Biaxial strain in the (001) plane and the effective hole mass of ZnSn7O8 (Pmm2)

Calculations with r2SCAN+D3(BJ) in GPAW show at which biaxial strain in the (001) plane the effective hole mass of ZnSn7O8 (Pmm2) comes to 2.041 mₑ, within 0.030 mₑ. The calculations can be done at -1.5, -1, -0.5 and 0 % only.

The search begins at 0 %, with a result of 2.304 mₑ. The search started from an extreme setting. That run gave a value that was too high. All remaining settings therefore lie on one side. The next choice was -1 %, which gave 1.984 mₑ.

The target lies between the results at -1 % and 0 %. The next run is at -0.5 %, between the two. It gives 2.122 mₑ. The search stops here with no match. The results for -1 % and -0.5 % enclose the target of 2.041 mₑ, but neither is close enough. Of the two, -1 % is closer, with 1.984 mₑ. A linear estimate puts the target at about -0.79 %.